Among 15 crystals of space group C2/c, I looked for one with a formation energy of −0.582 eV/atom to within 0.100 eV/atom, running PBEsol in VASP on one candidate after the other.

For each candidate, the mean nearest-neighbour distance from earlier calculations is as follows.

```
candidate   mean nearest-neighbour distance (Å)
CdSn2TeSe2                                2.888
Li2HfO3                                   2.059
Na3Bi2                                    3.180
Ca2In2O5                                  2.149
K2Bi4S7                                   2.654
K3Bi2                                     3.351
LaNbO4                                    1.974
InCuO                                     1.993
BaCaPdO3                                  2.151
Rb3Bi2                                    3.427
Li3HF2                                    1.993
VPO5                                      1.611
CaSi2O5                                   1.737
Ba2TeO5                                   2.108
ScCuW2O8                                  1.895
```

The choice follows a trend seen in earlier results for crystals of space group C2/c: those with a larger mean nearest-neighbour distance mostly have a higher formation energy as well.

1. The search begins with ScCuW2O8, which gives −2.294 eV/atom.
2. Since the value falls short, a candidate with a larger mean nearest-neighbour distance comes next. That is CdSn2TeSe2 (2.888 Å), which gives −0.380 eV/atom.
3. From the last two results, the linear estimate is a mean nearest-neighbour distance of about 2.783 Å. Among those left, K2Bi4S7 is nearest with 2.654 Å. It gives −0.588 eV/atom.

With this result inside the tolerance, the search is complete after three runs.